## Screening of crystals that contain nickel for a chosen density

Which of 11 crystals that contain nickel has a density of 5.132 g/cm³, within 0.200 g/cm³? We calculate density for one candidate at a time, at the PBE level with VASP. Below, the candidates are listed with their known mean atomic mass.

```json
[
  {"candidate": "Ni8Si7", "structure": "P1", "mean atomic mass (u)": 44.4},
  {"candidate": "Ni2HgP2", "structure": "I4/mmm", "mean atomic mass (u)": 76.0},
  {"candidate": "NiP2", "structure": "P4/mmm", "mean atomic mass (u)": 40.2},
  {"candidate": "NiPtSi2", "structure": "P4mm", "mean atomic mass (u)": 77.5},
  {"candidate": "TiAl3Ni2", "structure": "P1", "mean atomic mass (u)": 41.0},
  {"candidate": "TiNi3C", "structure": "Pm-3m", "mean atomic mass (u)": 47.2},
  {"candidate": "NiCu3", "structure": "P3m1", "mean atomic mass (u)": 62.3},
  {"candidate": "Ni4Cu", "structure": "P6_3/mmc", "mean atomic mass (u)": 59.7},
  {"candidate": "Mg5NiTe6", "structure": "P-3m1", "mean atomic mass (u)": 78.8},
  {"candidate": "Ni3F", "structure": "I4/mmm", "mean atomic mass (u)": 48.8},
  {"candidate": "Ca3Ni", "structure": "P6_3/mmc", "mean atomic mass (u)": 44.7}
]
```

The choice of candidates relies on a trend from earlier results for crystals that contain nickel: a higher mean atomic mass mostly goes with a higher density.

The calculation for Ni3F comes first and returns 7.266 g/cm³.

Since the value is too high, NiP2 is tried next, having a lower mean atomic mass of 40.2 u. It yields 4.828 g/cm³.

Following a straight line through the last two results points to a mean atomic mass of roughly 41.3 u. The nearest candidate, TiAl3Ni2 with 41.0 u, gives 5.058 g/cm³.

With this, the crystal sought is found after three runs.